The aim is to find the pressure at which the density of Li2Se (antifluorite) reaches 3.06 g/cm³, within 0.02 g/cm³. This is determined by calculations with PW91 in VASP 6.6.1. The setting can take only the values 0, 1.5, 3 and 6 GPa, and no others are available for calculation.

A first calculation at 0 GPa gives a value of 2.83 g/cm³.
At this stage the result was too low. It is known that pressure raises the density. Accordingly, the search moved to 1.5 GPa, where the calculated value was 2.95 g/cm³.
The straight line through the two most recent points crosses the target at about 2.9 GPa. A run at 3 GPa, the nearest available setting, gives 3.06 g/cm³.
This satisfies the tolerance. In total the search comprised three runs.